Calculations with PBE in CP2K are used to find the thickness of a film with (11-20) faces at which ZrHfN2 (P-6m2) has a density of states near the Fermi level of 0.50 states/eV per atom, within 0.01 states/eV per atom. The crystal structures were relaxed beforehand with a different method, PBEsol. The set of permitted settings is limited to 4.7, 6.3, 7.9 and 9.4 Å.

At 6.3 Å, the first run yields 0.56 states/eV per atom. This is too high, and one run does not show which way to go. A second run at 7.9 Å gives 0.53 states/eV per atom.

The last step went the right way but not far enough. The next run goes further, to 9.4 Å, and gives 0.50 states/eV per atom. The result matches the target 0.50 states/eV per atom within the tolerance, so no further runs are needed.